### Refractive index of crystals of four elements and selection of a candidate

Among 13 crystals of four elements, a crystal with a refractive index of 2.17 ± 0.02 is sought. Candidates are calculated one after another using the unnamed code at the r2SCAN+D3(BJ)-ATM level. Prior to these calculations, the structures had been relaxed using r2SCAN.

The table below lists the minimum direct gap of the candidates, as determined in earlier calculations.

```
candidate	minimum direct gap (eV)
Mg2SiGeO6 (C2/m)	4.6
Ga2SiGeO7 (Cm)	3.6
Sc2AlInO6 (R3)	4.6
In2SiGeO7 (Cm)	3.2
NaZr2BiO6 (R3)	3.7
Sr2ZrTiO6 (I4/m)	3.1
Al2SiGeO7 (Cm)	4.6
BaZnSO (Cmcm)	3.0
CuCSN (P6_3mc)	2.7
Mg2TiGeO6 (C2/m)	2.9
Si2GeSnO8 (P1)	3.9
Al2Ga2As3P (P-4m2)	1.6
Mg2GeSnO6 (C2/m)	3.2
```

The choice of candidates is guided by earlier results for crystals of four elements, in which a larger minimum direct gap mostly goes with a lower refractive index. A first calculation for Al2Ga2As3P gave a refractive index of 3.06. Since the value was above the target, NaZr2BiO6 was tried next, with a larger minimum direct gap of 3.7 eV. The result was 2.18. The target of 2.17 is thereby met within the tolerance, and this crystal is identified as the one sought.